Calculations with PET-MAD-S 1.6 in UPET are used to determine the pressure at which K5LiSe3 (P-62m) reaches a lattice parameter c of 4.5796 Å, allowing a deviation of 0.0200 Å. Calculations are available only at 0, 1, 2 and 3 GPa, so the answer can be given only in terms of these settings.

Starting at 2 GPa, the first run returns 4.4355 Å. It is established that pressure usually shortens the lattice parameters. As the value found up to this point is too low, the search continued at 1 GPa, where the calculation gave 4.5687 Å. With this value inside the tolerance, the search is complete, having taken two runs in total.